Here we search for the share of Ga replaced by Al that gives HfZn3Ga3 (R-3m) a transverse speed of sound of 3.057 km/s, within 0.020 km/s. Each run is a calculation with HSEsol in the unnamed code. The available settings are 0, 33.3, 66.7 and 100 %, and runs can only be done at these values.

We start at 33.3 % and get 2.794 km/s. We are below the target, and one run is not enough to know the direction. So the next run is at 100 %, and it gives 3.071 km/s. We have hit the target of 3.057 km/s closely enough, so no more runs are needed. In total the search took two runs.